Picking a crystal by its band gap among crystals that contain aluminium

The task: find, among 11 crystals that contain aluminium, a crystal whose band gap is 2.91 eV within 0.07 eV. We run HSE06 in VASP 6.6.1, one candidate at a time. The crystal structures were relaxed beforehand with r2SCAN, a different method from the one used here.

We already have the mean atomic mass of each candidate, shown below.

\begin{tabular}{lrr}
\hline
candidate & structure & mean atomic mass (u) \\
\hline
CaAlBiO & P6\_3mc & 73.01 \\
Sc3AlIn3N7 & Cm & 43.17 \\
Al2SnPbO6 & P4/mmm & 47.59 \\
AlGaBP3 & P3m1 & 33.41 \\
LiAlS2 & P6\_3/mmc & 24.51 \\
AlIn3Sb2P2 & Cmm2 & 84.61 \\
SrAl2SnO6 & R32 & 35.63 \\
Al2Ga3Sb5 & R3m & 87.19 \\
Al3InAs4 & P-43m & 61.93 \\
Al2In2SbAs3 & Amm2 & 78.77 \\
AlGaAg2O4 & P-3m1 & 47.06 \\
\hline
\end{tabular}

In earlier results for crystals that contain aluminium, the band gap was mostly smaller where the mean atomic mass was higher. This tells us which candidate to try next.

For Al2Ga3Sb5, the first candidate, the band gap is 0.96 eV. Too low, which points to a lower mean atomic mass. SrAl2SnO6, at 35.63 u, gives 2.10 eV. That is too low, so the next pick has a lower mean atomic mass: LiAlS2, at 24.51 u. It gives 2.88 eV. So this crystal is the one we were looking for.